Among 12 crystals that contain gallium, a crystal with a formation energy of -0.199 eV/atom (tolerance 0.030 eV/atom) is sought. Candidates are calculated one after the other with PET-OMAD-S using UPET. The table below lists the candidates together with their mean nearest-neighbour distance, as obtained in earlier calculations.

| candidate | structure | mean nearest-neighbour distance (Å) |
|---|---|---|
| AlGa5P6 | P3m1 | 2.354 |
| Ga4InSb2As3 | Cm | 2.513 |
| Sr6GaN5 | P6_3/mcm | 2.342 |
| GaIr2Pb | P-6m2 | 2.613 |
| Ga3InN4 | P-43m | 1.985 |
| GaPt6Bi | P4/mmm | 2.755 |
| AlGaB2P4 | P3m1 | 2.077 |
| GaInBi2 | P3m1 | 2.790 |
| YAlGa2N4 | I-4m2 | 2.032 |
| GaCu2BS4 | I-4 | 2.064 |
| Al2GaInS6 | Cm | 2.311 |
| Ga4Sb3P | P-43m | 2.498 |

For crystals that contain gallium, a higher formation energy has mostly been found together with a larger mean nearest-neighbour distance in earlier results, and candidates are chosen on this basis.

A first calculation is made for Ga3InN4, giving -0.417 eV/atom. The value falls short of the target. Next, AlGaB2P4 is chosen for its larger mean nearest-neighbour distance (2.077 Å), and -0.187 eV/atom is obtained. The target is reached with AlGaB2P4, for which -0.187 eV/atom is obtained, after two runs in total.